Choice of share of C replaced by Ge for a target mean nearest-neighbour distance in SiC (zinc blende)

Problem: at which share of C replaced by Ge does the mean nearest-neighbour distance of SiC (zinc blende) reach 1.88 Å, within 0.03 Å? Calculations with PBE in VASP answer this. Only the following settings are available for calculation: 0, 25, 50, 75 and 100 %.

At 100 %, the first run yields 2.42 Å. The first run used a setting at one end of the range, and its value was too high. Only settings on one side remain, so the next run uses 50 %. It gives 2.08 Å. The linear estimate from the last two runs is about 21 %. The next run is at the nearest setting, 25 %, and gives 2.00 Å. Not yet far enough. Continuing to 0 % yields 1.90 Å. This meets the target 1.88 Å within the tolerance. The search ends, having taken four runs.